### Finding the biaxial strain in its plane at which GeSe (single layer) reaches a target minimum direct gap

At what biaxial strain in its plane is the minimum direct gap of GeSe (single layer) equal to 1.279 eV, within 0.020 eV? We answer with r2SCAN runs in GPAW. The structures had been relaxed beforehand with a different method, PBEsol. Only the settings -1.5, 0, +1.5 and +3 % can be used for runs.

The first run, at 0 %, gives 1.038 eV.

This is too low, and one run cannot show which way to go, so a second run is made at +1.5 %. It gives 1.168 eV.

A linear estimate gives about +2.8 %. The nearest setting that can be run is +3 %. It gives 1.293 eV.

This is within the tolerance, and the search stops here, after three runs.

The runs are listed below in the order in which they were made.

| strain (%) | minimum direct gap (eV) |
|---|---|
| 0 | 1.038 |
| 1.5 | 1.168 |
| 3 | 1.293 |